# Search over pressure for a wanted mean nearest-neighbour distance of PtS (P4_2/mmc)

At which pressure does the mean nearest-neighbour distance of PtS (P4_2/mmc) come to 2.27 Å, within 0.01 Å? Calculations with PBEsol, run in SIESTA, are used to settle this. No runs can be made between the listed settings, which are 0, 3, 6 and 12 GPa.

The search begins at 3 GPa, where the calculation gives 2.30 Å. The latest result is too high. The next setting is taken from the side indicated by the fact that pressure usually brings the atoms closer together, so the search proceeds to 12 GPa, where the value is 2.27 Å. This result lies within the tolerance around the target of 2.27 Å, so the search stops here after two runs.